The longitudinal speed of sound is to be calculated, candidate by candidate, for 13 crystals of space group Im-3m until one matches 8.9 km/s within 0.2 km/s. All runs use r2SCAN in the unnamed plane-wave code.

The candidates and their mean nearest-neighbour distance, as obtained in earlier calculations, are:

```
candidate	mean nearest-neighbour distance (Å)
Li4MgHg3	2.853
La4Mg3Zn	3.392
Al4Rh3Ru	2.577
Nb3W5	2.781
AlGa3Co4	2.458
W3MoO12	1.897
Th4As3P	3.143
Li4Mg3Bi	2.975
Al3GaCo4	2.449
Al4Ni3Ru	2.509
Sc4AlRu3	2.803
WMo3O12	1.895
TaW7	2.756
```

Among crystals of space group Im-3m, previous calculations indicate that those with a larger mean nearest-neighbour distance tend to have a lower longitudinal speed of sound. The search uses this trend. Starting with W3MoO12, we obtain a longitudinal speed of sound of 8.2 km/s. To raise the result, the search moves to a smaller mean nearest-neighbour distance with WMo3O12 (1.895 Å), which gives 9.0 km/s. The search concludes with this crystal, which matches the target.